# Pressure needed for a chosen maximum zone-centre phonon frequency without LO shift in Zn2SeS (P3m1)

The aim here is to find the pressure at which Zn2SeS (P3m1) has a maximum zone-centre phonon frequency without LO shift of 304.9 cm⁻¹, give or take 0.6 cm⁻¹. Each run uses PBEsol in VASP. Runs can be done only at 0, 0.5, 1, 1.5 and 2 GPa, and at no other settings.

We start at 0 GPa, which gives 301.7 cm⁻¹.

Run one used an extreme setting, and its value was too low. That leaves settings on one side only, and 1 GPa comes next, giving 308.1 cm⁻¹.

Using a straight line through the two latest runs, the estimate is about 0.50 GPa. The nearest setting available is 0.5 GPa. Result: 304.9 cm⁻¹.

That falls within tolerance, which finishes the search in three runs.